**Search among films with (11-20) faces for a target electron affinity**

Calculations with r2SCAN+D3(BJ)-ATM in the unnamed code are made for one candidate at a time, to find which of 9 films with (11-20) faces has an electron affinity of 4.77 eV within 0.05 eV. All calculations were performed on structures relaxed with PBE. For each candidate, the band gap from earlier calculations is shown in the table.

| candidate | crystal structure | film | band gap (eV) |
|---|---|---|---|
| Zn2Hg3Te3Se2(11-20) | R3m | 8.9 Å | 1.17 |
| AlInAs2(11-20) | R3m | 4.2 Å | 2.07 |
| AlIn4Sb3N2(11-20) | R3m | 6.2 Å | 0.15 |
| MgZn3Se2S2(11-20) | P3m1 | 10.0 Å | 2.69 |
| Al2Ga3AsP4(11-20) | R3m | 5.9 Å | 0.75 |
| Ge3Sn(11-20) | R3m | 4.2 Å, H-capped | 1.82 |
| Ga5As4P(11-20) | R3m | 8.1 Å | 1.38 |
| CsKPtBr3Cl3(11-20) | R3m | 7.5 Å | 2.17 |
| ZnHg2SeS2(11-20) | P3m1 | 10.4 Å | 1.04 |

Among films with (11-20) faces, a smaller electron affinity is mostly seen where the band gap is larger, according to earlier results. This guides the selection.

For MgZn3Se2S2(11-20), taken first, the electron affinity is found to be 3.46 eV.

The result falls short of the target, and a candidate with a smaller band gap is therefore chosen, namely ZnHg2SeS2(11-20) (1.04 eV). It yields 4.76 eV.

The target value of 4.77 eV is reached with this crystal, after two runs in total.